This search looks for the shear strain between [11-20] and [1-100] that brings the minimum direct gap of SiGe5N8 (R-3m) to 2.25 eV, with a tolerance of 0.03 eV, using r2SCAN calculations run in VASP 6.6.1. The crystal structures used here had been relaxed beforehand with PBEsol. The calculations are restricted to the following settings: 0, +2.25, +4.5 and +6.75 %.

The first run, at 0 %, gives 2.65 eV. With the first run at the extreme setting and its value too high, there is no room to move outward. The search proceeds with +2.25 % and obtains 2.49 eV. The change was in the right direction but too small, so we go on to +4.5 % and obtain 2.26 eV. This is within the tolerance of the target, so the search ends here.